### Selecting from films with (001) faces by electron affinity

Of 9 films with (001) faces, which reaches an electron affinity of 2.213 eV (tolerance 0.090 eV)? Each candidate is calculated in turn with HSE06@PBE in GPAW. All structures had been relaxed with PBEsol prior to the calculations. Earlier calculations give the following band gap for the candidates.

```
candidate     crystal structure                    film  band gap (eV)
Si(001)                    C2/m         4.7 Å, H-capped          2.611
BaSiN2(001)                Cmce                   7.6 Å          2.837
GaCl2(001)                 Pnna                   4.7 Å          5.201
ZnP2(001)              P4_12_12                  18.4 Å          2.126
MgSiO3(001)                C2/c                   7.4 Å          4.864
TeO2(001)                     –  9 Å, Te at the surface          3.678
K4NaCl5(001)               I4/m                   9.2 Å          6.238
PbI2(001)                rutile                  11.8 Å          2.460
LiF(001)              rock salt                   4.0 Å          8.697
```

Guide for the search: in films with (001) faces, earlier results pair a larger band gap mostly with a smaller electron affinity. First run on K4NaCl5(001): 1.041 eV. A smaller band gap should raise the result. Candidate TeO2(001) (3.678 eV) gives 2.488 eV. From a linear estimate the target lies at a band gap of about 4.165 eV. MgSiO3(001), with 4.864 eV, comes nearest of those left and gives 2.404 eV. Since the value is above the target, GaCl2(001) follows, with its larger band gap of 5.201 eV. It gives 2.381 eV. Search ended without a match after four runs. From the results so far and the search rule, the wanted crystal should have a band gap between 5.201 eV and 6.238 eV, but no untried candidate falls in that range. Closest result: GaCl2(001), at 2.381 eV.